This study identifies, by calculation, the pressure required for the mean nearest-neighbour distance of Ti4CN3 (Pmmm) to equal 2.0671 Å within 0.0010 Å. All runs use GFN1-xTB as implemented in tblite. No settings other than 0, 3, 6, 9 and 12 GPa were included in the calculations.

At 6 GPa, the first run returns 2.0629 Å.

The present value is too low. Because pressure usually brings the atoms closer together, the appropriate next setting is 0 GPa, and this yields 2.0767 Å.

The last two runs, joined by a straight line, indicate a setting of about 4.2 GPa. The nearest available choice is 3 GPa, returning 2.0696 Å.

Although the results for the adjacent settings 3 GPa and 6 GPa enclose the target of 2.0671 Å, neither is sufficiently close. The search therefore ends without a match, the best result being 2.0696 Å for 3 GPa. Interpolating linearly gives an estimate of roughly 4.1 GPa.